# Which biaxial strain in the (11-20) plane gives AlGaIn2O6 (R3) the right mean nearest-neighbour distance

We want to find the biaxial strain in the (11-20) plane at which AlGaIn2O6 (R3) has a mean nearest-neighbour distance of 1.9613 Å, give or take 0.0005 Å. To get there, we run PBEsol in VASP 6.6.1. The runs are limited to -0.75, 0, +0.75 and +1.5 %, with nothing in between.

First try: 0 %, which gives 1.9577 Å. The value so far is too low, and we know that stretching a crystal usually moves its atoms apart. That points us to +0.75 %, which gives 1.9595 Å. If you draw a straight line through the last two points, it reaches the target near +1.50 %. So we go to +1.5 %, the closest available, and get 1.9613 Å. That's within the tolerance of the target, so we can stop here.